Screening crystals of two elements by band gap

The aim is to find, among 8 crystals of two elements, a crystal whose band gap is 0.790 eV within 0.100 eV. We use r2SCAN-L in VASP and calculate one candidate at a time. Before these calculations, all structures had been relaxed with r2SCAN+rVV10.

We already know the mean atomic mass of all candidates. It is listed here.

| candidate | structure | mean atomic mass (u) |
|---|---|---|
| PbS | P6_3mc | 120 |
| BN | Fmm2 | 12 |
| MoTe2 | P6_3/mmc | 117 |
| BN | R3m | 12 |
| CO2 | rutile | 15 |
| GeSe | Pnma | 76 |
| GeS | Pnma | 52 |
| BP | Fmm2 | 21 |

For crystals of two elements, earlier results suggest that as the mean atomic mass rises, the band gap tends to fall. That helps in choosing which candidate to try.

First we calculate PbS and obtain 0.595 eV. We need a higher value, so we choose MoTe2 with its lower mean atomic mass of 117 u. It gives 0.832 eV. So this is the crystal that matches the target of 0.790 eV, and the search ends.